### Finding the pressure at which TiSi2O6 (C222) reaches a target lattice parameter c

For TiSi2O6 (C222), we look for the pressure that gives a lattice parameter c of 5.7842 Å within 0.0030 Å. Each run is a calculation with PBEsol in VASP 6.6.1. Only the settings 0, 2, 4 and 6 GPa can be used in the calculations.

The run at 0 GPa serves as a starting point and gives 5.8265 Å. The value obtained so far is too high. Since pressure usually shortens the lattice parameters, the next run uses 2 GPa, which gives 5.8034 Å. According to a straight line through the last two points, the target lies at roughly 3.7 GPa. At 4 GPa, the nearest available setting, the value is 5.7842 Å. This agrees with the target of 5.7842 Å within the tolerance, which concludes the search after three runs.